**Searching crystals of space group P-6m2 for a chosen effective electron mass**

We have 12 crystals of space group P-6m2 and want one whose effective electron mass is 0.11 mₑ, give or take 0.02 mₑ. The effective electron mass is calculated with GPAW at the PBE+D3(BJ) level, one crystal at a time.

Before we begin, it helps to look at the minimum direct gap of each candidate, known from earlier calculations.

| candidate | minimum direct gap (eV) |
|---|---|
| WMo3S8 | 1.56 |
| B2PN | 0.44 |
| In4Se3S | 0.35 |
| WMoS4 | 1.53 |
| W3MoS8 | 1.48 |
| Al4Se3S | 2.08 |
| Ga4Se3S | 0.76 |
| Al2TeSe | 1.23 |
| WMoTe4 | 0.98 |
| WMo3Se2S6 | 0.83 |
| B4PN3 | 0.30 |
| W3MoSe8 | 1.27 |

In earlier results for crystals of space group P-6m2, the minimum direct gap and the effective electron mass mostly rise together, with a larger minimum direct gap going with a larger effective electron mass. This tells us which candidate to pick.

The first candidate is In4Se3S. Its effective electron mass comes out as 0.08 mₑ. That falls short of the target, so we choose a candidate with a larger minimum direct gap, namely B2PN at 0.44 eV. The calculation gives 0.11 mₑ. That falls within the tolerance, so the search among the crystals is complete.